For HgPI2N (Amm2), the pressure was sought at which the minimum direct gap equalled 1.01 eV to within 0.03 eV. The minimum direct gap was calculated with rev-vdW-DF2 using VASP 6.6.1. The calculations were restricted to 0, 1, 2, 3 and 4 GPa, and no other settings were available.

The first run, at 1 GPa, gave 1.09 eV.

The value was above the target. To establish the direction of change, a second run was made at 2 GPa, and it gave 0.95 eV.

Between the neighbouring settings 1 GPa and 2 GPa the value passed the target of 1.01 eV, yet both results remained outside the tolerance. Setting 2 GPa gave the closest value, 0.95 eV, and a straight line through the two results reached the target near 1.6 GPa.